The aim is to locate the pressure for which In12CuAg2Au (Pmm2) has a lattice parameter a of 4.631 Å, accurate to 0.002 Å, and VASP calculations at the PBEsol level serve this purpose. Calculations are available only at 0, 0.5, 1 and 2 GPa, so the answer has to be drawn from these settings.

Starting at 0 GPa, one obtains 4.679 Å.

The result so far was too high, and since pressure usually shortens the lattice parameters, the next run used 0.5 GPa, which gave 4.665 Å.

A straight line through the last two runs reaches the target at about 1.71 GPa, and the nearest available setting, 2 GPa, gives 4.631 Å.

The result is therefore close enough to the target, and the search concluded after three runs.